It was to be determined which of 10 crystals of space group I-42d has a mean nearest-neighbour distance of 1.41 Å within 0.03 Å. Candidates were calculated one after the other using UPET at the PET-OMAD-S level.

The mean atomic mass, already known for each candidate, is listed in the following table.

| candidate | mean atomic mass (u) |
|---|---|
| MgCN2 | 16.1 |
| AlAuSe2 | 95.5 |
| KGaS2 | 43.2 |
| MgGeBi2 | 128.7 |
| SiGe2Pb | 95.1 |
| NaPN2 | 20.5 |
| MgSiN2 | 20.1 |
| Be2TeSe | 56.1 |
| ZnSiP2 | 38.9 |
| MgGeSb2 | 85.1 |

Earlier results for crystals of space group I-42d show that those with a higher mean atomic mass mostly have a larger mean nearest-neighbour distance. This is used to guide the choice of candidates. A first calculation for NaPN2 gave 1.84 Å. Since the last result was too high, a candidate with a lower mean atomic mass was taken. For MgCN2 (16.1 u), 1.43 Å was obtained. This crystal meets the tolerance and is recorded as the result of the search, which required two runs.